At which thickness of a film with (110) faces does the electron affinity of HgSe (zinc blende) come to 5.25 eV, within 0.03 eV? We answer this with PBE calculations in VASP 6.6.1. Runs are available at 6.7, 11.1, 15.5 and 20 Å and at no other setting.

At 15.5 Å, the first calculation yields 5.17 eV. Too low so far. Lacking a direction from a single run, we calculate at 20 Å and obtain 5.26 eV. This is within the tolerance, so the search ends.